### Target strain normal to the plane for BaSe (rock salt): a search over biaxial strain in the (001) plane

The aim of this search is to find the biaxial strain in the (001) plane at which the strain normal to the plane of BaSe (rock salt) reaches 0.166 %, within 0.030 %. Each setting is checked by a calculation with PBEsol in Quantum ESPRESSO 7.5. Calculations are limited to a fixed set of settings, namely -1, -0.5, +0.5 and +1 %.

Starting at −1 %, the workflow obtains 0.295 %.

It is known that a crystal that is stretched in a plane usually gets thinner across it. With the value so far too high, the workflow continues on the side this indicates and calculates +0.5 %, which yields −0.146 %.

From the last two points, a linear estimate places the target at roughly −0.56 %. The run at −0.5 %, the closest setting on offer, returns 0.147 %.

The result is within the tolerance, so the workflow accepts it and stops the search.